# Tuning the density of NbMoN2 (P-3m1) by biaxial strain in the (10-10) plane

For NbMoN2 (P-3m1), the biaxial strain in the (10-10) plane is sought that gives a density of 8.39 g/cm³, with a tolerance of 0.02 g/cm³. All runs use PET-MAD-S 1.6 in UPET 0.3.1. Calculations can be carried out at the following settings only: -2.4, -1.2, 0, +1.2 and +2.4 %.

Run 1, at 0 %, gives 8.64 g/cm³. The current result is too high. It is known that stretching a crystal usually lowers its density, so the search moves to +2.4 %, where the value is 8.39 g/cm³. This is within the tolerance, and the search ends.